Crystal selection by effective hole mass among sheets that contain germanium

The question is which of 11 sheets that contain germanium has an effective hole mass equal to 0.59 mₑ to within 0.08 mₑ. Candidates are calculated one after another with rVV10, using the unnamed code.

The minimum direct gap of each candidate, known from earlier calculations, is listed below.

```
candidate          form  minimum direct gap (eV)
GeS            2 layers                    1.579
GeSe           4 layers                    0.970
GeSnF4     single layer                    4.095
MgGeSn2O4  single layer                    2.437
TiGeTe6        2 layers                    0.319
Ge3As2P        2 layers                    0.864
Ge2SeS         3 layers                    1.130
GeBiTe3        2 layers                    0.695
GeSnSeS        4 layers                    0.926
InGeTe3        2 layers                    0.475
GeBi2Te4       2 layers                    0.603
```

Earlier results for sheets that contain germanium show that those with a larger minimum direct gap mostly have a larger effective hole mass. This guides the choice of candidates.

For GeSnF4, the first crystal calculated, the effective hole mass comes out as 2.29 mₑ.

To lower the result, MgGeSn2O4 is chosen, whose minimum direct gap is smaller (2.437 eV). Its value is 4.03 mₑ.

The value for MgGeSn2O4 deviates from the trend expected from its minimum direct gap. Factors other than minimum direct gap evidently contribute. The search goes on. To lower the result, TiGeTe6 is chosen, whose minimum direct gap is smaller (0.319 eV). Its value is 0.16 mₑ.

The two most recent results, on a straight line, reach the target at a minimum direct gap of approximately 0.554 eV. Calculated next: GeBi2Te4 (0.603 eV), with 0.32 mₑ.

Joining the last two results by a straight line gives a minimum direct gap of about 1.082 eV for the target. The closest candidate left is Ge2SeS, at 1.130 eV, which yields 0.58 mₑ.

This crystal meets the criterion, which concludes the search.